# Screening crystals of four elements by minimum direct gap

Our aim was to identify, among 9 crystals of four elements, a crystal with a minimum direct gap of 7.1 eV to within 0.1 eV. Each candidate's minimum direct gap was calculated in turn with HSE06 in VASP 6.6.1. Before these calculations, the crystal structures had been relaxed with r2SCAN.

The table below gives the mean atomic mass of each candidate, which was known before the search began.

| candidate | mean atomic mass (u) |
|---|---|
| Li2ScAsS4 (C2/m) | 32.75 |
| CaZnC2O6 (R-3) | 22.55 |
| TiSnPb2O6 (R3m) | 67.70 |
| Sr6BiAsN2 (Fm-3m) | 83.76 |
| SrHf2PbO6 (P4/mmm) | 74.78 |
| LaSc2AlO6 (P-3m1) | 35.18 |
| Sc3InB2N6 (C2) | 29.61 |
| Mg4TiSnO8 (F-43m) | 27.98 |
| Zr2Hf2SeS7 (Cm) | 70.23 |

Since earlier work on crystals of four elements found that a higher mean atomic mass usually accompanies a smaller minimum direct gap, the candidates were chosen with this in mind.

The first candidate was Zr2Hf2SeS7, whose minimum direct gap came out as 1.1 eV.

That was lower than wanted, so the search continued with CaZnC2O6, which has a lower mean atomic mass at 22.55 u. Its result was 7.1 eV.

This is the crystal that was sought, so the search ended here after two runs.